This memo reports a search among 12 crystals that contain tantalum for one with a transverse speed of sound of 2.270 km/s, to within 0.060 km/s. Candidates are calculated one after another with PET-OMAD-S using UPET 0.3.1.

Known values of the mean nearest-neighbour distance, from earlier calculations, are as follows.

| candidate | mean nearest-neighbour distance (Å) |
|---|---|
| Ta2NbGe6 (C222) | 2.651 |
| TaNb5C2N4 (C2/m) | 2.172 |
| TaNb3Bi2P2 (Pmm2) | 2.638 |
| TaB (rock salt) | 2.284 |
| TaNbSiGe (Pmm2) | 2.629 |
| YScTa2O8 (P2) | 1.963 |
| TaMoN2 (Pmm2) | 2.185 |
| HfTaNb2N4 (P2/m) | 2.191 |
| Ta3Nb3P4N2 (C2) | 2.384 |
| Ta2Nb2BC (P-3m1) | 2.214 |
| TaW3 (R-3m) | 2.771 |
| Ta2CuRu (P4mm) | 2.635 |

For crystals that contain tantalum, earlier results link a larger mean nearest-neighbour distance to a lower transverse speed of sound in most cases. The choice of candidates follows that trend. Run 1: YScTa2O8, with 2.532 km/s. Next, TaMoN2, picked for its larger mean nearest-neighbour distance of 2.185 Å because the last value was too high. It returns 3.719 km/s. The result for TaMoN2 moved away from the target, against the rule of thumb, so mean nearest-neighbour distance is not all that counts. The search continues. Next, Ta2NbGe6, picked for its larger mean nearest-neighbour distance of 2.651 Å because the last value was too high. It returns 3.186 km/s. The value is above target. A larger mean nearest-neighbour distance should help, so TaW3 (mean nearest-neighbour distance 2.771 Å) was run next and gives 2.289 km/s. That matches the target of 2.270 km/s, and the search ends after four runs.